Target in-plane stress for MgHgS2 (P-4m2), varying the biaxial strain in the (001) plane

Target: an in-plane stress of 0.854 GPa for MgHgS2 (P-4m2), within 0.090 GPa, to be reached by adjusting the biaxial strain in the (001) plane. Runs use PBEsol in VASP. We can run at -2, -1, +1 and +2 %, nothing in between.

The first run, at -2 %, gives -0.975 GPa. More stretching needs more tensile stress. With the current value too low, that points to +1 %, which gives 0.452 GPa. Drawing a straight line through the last two results puts the target near +1.8 %. Next run at +2 %, the nearest available, gives 0.884 GPa. Close enough to 0.854 GPa, and the search stops here.